Take Zr2NCl (P-6m2). We change its biaxial strain in the (0001) plane until the Fermi velocity is 3.8 ×10⁵ m/s, within 0.1 ×10⁵ m/s. The calculations are LDA, done in Elk 10.4.9. All structures had already been relaxed with PBE. The values here were calculated on those structures. There are runs at -1.2, 0, +1.2 and +2.4 %. Those are the only settings we can use.

Start with 0 %. The value comes out at 4.0 ×10⁵ m/s. Too high. With only one point, the direction is unclear. A second run at +2.4 % gives 3.5 ×10⁵ m/s. From a straight line through the last two runs, the target sits at roughly +1.0 %. Running at +1.2 %, the closest option, gives 3.8 ×10⁵ m/s. This meets the target 3.8 ×10⁵ m/s within the tolerance. No more runs are needed.